At which strain along [0001] under uniaxial stress does the uniaxial stress of Mg3Sb2 (P-3m1) reach 0.868 GPa, within 0.090 GPa? We answer this with PET-OMat-S calculations in UPET 0.3.1. Only the settings -1.6, -0.8, +0.8 and +1.6 % are admissible for the calculations.

At -0.8 %, the initial calculation yields -0.470 GPa. The value obtained so far is too low. It is known that more stretching needs more tensile stress, so the search moves to +1.6 % and obtains 0.875 GPa. This lies within the tolerance, and the search ends after two runs.